Among 10 crystals of three elements, we search for a minimum direct gap of 5.2 eV, with a tolerance of 0.1 eV. The minimum direct gap is calculated for one candidate after another, with PBE in ABINIT. For each candidate, the formation energy is already known from earlier calculations. The table shows these values.

<table>
<tr><th>candidate</th><th>formation energy (eV/atom)</th></tr>
<tr><td>Li4AgCl5 (I4/mmm)</td><td>−1.562</td></tr>
<tr><td>NaZnF3 (cubic perovskite)</td><td>−2.469</td></tr>
<tr><td>AlCuO2 (P6_3/mmc)</td><td>−2.031</td></tr>
<tr><td>Al3As2P (I-4m2)</td><td>−0.533</td></tr>
<tr><td>SiSnC2 (R3m)</td><td>0.411</td></tr>
<tr><td>Ti2SnO6 (C222)</td><td>−2.415</td></tr>
<tr><td>GeCO4 (C2)</td><td>−1.290</td></tr>
<tr><td>Na4SnO4 (P-1)</td><td>−1.521</td></tr>
<tr><td>Ge2SnN4 (P2_1/m)</td><td>0.135</td></tr>
<tr><td>Al5AgSe8 (F-43m)</td><td>−0.740</td></tr>
</table>

Among crystals of three elements, a higher formation energy mostly goes with a smaller minimum direct gap. This is known from earlier results. It guided my choice. We start with SiSnC2. The result is 2.1 eV. That value is too low. We move to a lower formation energy and take AlCuO2, whose formation energy is −2.031 eV/atom. The result is 2.5 eV. The value is too low, so the next crystal needs a lower formation energy. We try NaZnF3 (−2.469 eV/atom) and get 5.2 eV. This is within the tolerance of the target. So this is the crystal we were looking for.